Here the task is to pick, out of 11 films that contain indium, one whose band gap is 1.25 eV, within 0.06 eV. Each candidate is run separately with PBEsol in VASP 6.6.1. From earlier calculations, the mean nearest-neighbour distance of each candidate is already known:

```
candidate        crystal structure                     film  mean nearest-neighbour distance (Å)
Ga3InO6(100)                     –  12 Å, In at the surface                                1.880
In2SbAs(11-20)                 R3m                    4.4 Å                                2.647
MgIn(110)                   P4/mmm                    4.6 Å                                3.139
Ga3In2As5(010)                  Cm                    4.1 Å                                2.443
AlIn4As5(11-20)                R3m                    4.2 Å                                2.536
Al5InAs6(010)                   Cm                   12.2 Å                                2.459
GaIn2AsP2(010)                Imm2                    8.2 Å                                2.468
AlIn5N6(10-10)                P31m                   15.6 Å                                2.030
InCuAgSn(100)               Pmn2_1                    4.1 Å                                2.606
In3Bi2Sb(100)                    –   8 Å, Bi at the surface                                3.067
In2O3(001)                    C2/c                    7.9 Å                                2.032
```

Going by earlier results for films that contain indium, those with a larger mean nearest-neighbour distance mostly have a smaller band gap. This guides which one to try.

1. Starting with MgIn(110), the result is 0.00 eV.
2. To bring the value up, Ga3In2As5(010) is next, as its mean nearest-neighbour distance is smaller (2.443 Å). The result is 1.49 eV.
3. The last two results, joined by a straight line, reach the target at a mean nearest-neighbour distance of about 2.555 Å. So next is AlIn4As5(11-20), with 2.536 Å, giving 1.56 eV.
4. That moved away from the target for AlIn4As5(11-20), so the rule based on mean nearest-neighbour distance clearly has limits. Since the result is above the target, I picked In2SbAs(11-20), with a larger mean nearest-neighbour distance of 2.647 Å, and got 1.25 eV.

Close enough: this is the crystal that was wanted.